The aim is to find the biaxial strain in the (111) plane at which LiZnP (half-Heusler) has a volume per atom of 15.180 Å³, to within 0.040 Å³. Calculations use r2SCAN in VASP. The available settings are -3, -2, -1 and 0 %. No other settings can be run.

A first calculation at -3 % yields 14.704 Å³. The last result is too low, and stretching a crystal usually gives it more volume. The next setting is -2 %. It yields 14.954 Å³. A linear estimate from the last two runs puts the target near -1.1 %. We run at -1 %, the closest setting, and get 15.200 Å³. This value is within the tolerance of the target. The search took three runs in total.